## Which of the crystals that contain antimony has the wanted onset of strong absorption

Which of 8 crystals that contain antimony has an onset of strong absorption of 1.39 eV, within 0.02 eV? The onset of strong absorption is calculated with rev-vdW-DF2 in VASP 6.6.1, one candidate at a time.

Each candidate's band gap is already known from past calculations. The table gathers them in one place.

```json
[
  {"candidate": "Ga3SbTe4Se2", "structure": "Pm", "band gap (eV)": 0.32},
  {"candidate": "SiSbTe2S", "structure": "P1", "band gap (eV)": 0.53},
  {"candidate": "Si2Sb2TeS5", "structure": "P1", "band gap (eV)": 0.87},
  {"candidate": "Sc3SbTe4Se2", "structure": "Pm", "band gap (eV)": 0.52},
  {"candidate": "Sb2S3", "structure": "Pnma", "band gap (eV)": 1.21},
  {"candidate": "Si2Sb2Te3S3", "structure": "P1", "band gap (eV)": 0.63},
  {"candidate": "SiSbTe3", "structure": "R-3", "band gap (eV)": 0.34},
  {"candidate": "SiSbS3", "structure": "R-3", "band gap (eV)": 0.84}
]
```

Among crystals that contain antimony, a larger band gap usually goes with a higher onset of strong absorption. The search uses this as a guide. The first candidate is SiSbTe3. Its onset of strong absorption comes out at 1.20 eV. The result is too low. The next pick is SiSbTe2S, with a larger band gap of 0.53 eV. It returns 1.38 eV. This crystal is the one the search was looking for.